Setting the density of Ta2NbW3 (Cmmm) through the biaxial strain in the (001) plane

Calculations with PBEsol, carried out in VASP 6.6.1, are used to find the biaxial strain in the (001) plane at which Ta2NbW3 (Cmmm) has a density of 16.54 g/cm³, to within 0.03 g/cm³. At settings other than -2, -1, 0, +1 and +2 %, no runs could be done.

The first run, at 0 %, gives 16.90 g/cm³. The current result is too high, and stretching a crystal usually lowers its density. This fixes the side on which the next setting is chosen. At +1 % the calculation gives 16.73 g/cm³. By a linear estimate based on the last two runs, the target lies at about +2.1 %. The next run is therefore at +2 %, with the result 16.56 g/cm³. The deviation from the target is now within the tolerance, and the search is concluded.